### Searching among crystals of three elements for a given transverse speed of sound

Calculations with SevenNet-l3i5+D3(BJ), carried out in SevenNet for one candidate after another, are used to find which of 10 crystals of three elements has a transverse speed of sound of 3.8 km/s within 0.2 km/s. Each candidate's mean atomic mass is known beforehand and appears in the table below.

```json
[
  {"candidate": "LiScSe2", "structure": "I4_1/amd", "mean atomic mass (u)": 52.46},
  {"candidate": "Si5PbN8", "structure": "R-3m", "mean atomic mass (u)": 32.83},
  {"candidate": "GaIn5Sb6", "structure": "Cm", "mean atomic mass (u)": 114.53},
  {"candidate": "TaNbN2", "structure": "Imm2", "mean atomic mass (u)": 75.47},
  {"candidate": "GaIn4Sb5", "structure": "I-4", "mean atomic mass (u)": 113.78},
  {"candidate": "AlInO3", "structure": "R32", "mean atomic mass (u)": 37.96},
  {"candidate": "Sc4AlN5", "structure": "C2/m", "mean atomic mass (u)": 27.68},
  {"candidate": "Mg4HgO5", "structure": "Immm", "mean atomic mass (u)": 37.78},
  {"candidate": "ZrHfO4", "structure": "P2_1/c", "mean atomic mass (u)": 55.62},
  {"candidate": "ScAlO3", "structure": "R32", "mean atomic mass (u)": 23.99}
]
```

Previous results for crystals of three elements indicate that a higher mean atomic mass mostly comes with a lower transverse speed of sound. Candidates are chosen with this in mind. We begin with GaIn5Sb6, which gives 1.5 km/s. The result lies below the target. The next candidate therefore has a lower mean atomic mass, namely LiScSe2 at 52.46 u, and gives 2.8 km/s. Being too low, the value points to a lower mean atomic mass. Accordingly, Sc4AlN5 (27.68 u) is calculated next, giving 5.7 km/s. The linear estimate from the last two results is a mean atomic mass of about 43.92 u. Closest to this among those left is AlInO3 at 37.96 u, giving 3.9 km/s. With this result inside the tolerance, the search among the crystals stops here.